**Sn2Bi2O7 (Fd-3m): minimum direct gap against biaxial strain in the (001) plane**

Runs in GPAW 26.7.0 with PBEsol are used to find the biaxial strain in the (001) plane at which the minimum direct gap of Sn2Bi2O7 (Fd-3m) comes to 2.58 eV, to within 0.03 eV. The available settings are 0, +1.5, +3 and +4.5 %, and no others.

The search begins at 0 %, which gives 2.88 eV. Since the first run sat at the edge of the available settings and its value was too high, the remaining settings all lie on one side. Of these, +1.5 % is tried next and gives 2.76 eV.

The last step went the right way but not far enough. Next is +4.5 %, which gives 2.33 eV. The last two runs, joined by a straight line, point to about +2.8 %. The run is made at +3 %, the nearest setting, and gives 2.58 eV. The result is within the tolerance. The search is complete after four runs.